We want the biaxial strain in the (0001) plane at which Ti2ZnGeO6 (R3) has a minimum direct gap of 2.38 eV, to within 0.02 eV. To find it we run HSE03 in the unnamed code at several settings. The crystal structures were relaxed beforehand with r2SCAN, not with the method used for these values. The setup allows runs at -3, -2, -1 and 0 % and at nothing in between.

The first run, at 0 %, gives 2.64 eV.

The first run sat at one end of the available range and came out too high, so only settings on one side remain. The next run uses -1 % and gives 2.46 eV.

Right direction, too small a step. So we continue to -2 % and get 2.39 eV.

This is close enough to the target of 2.38 eV, and the search stops after three runs.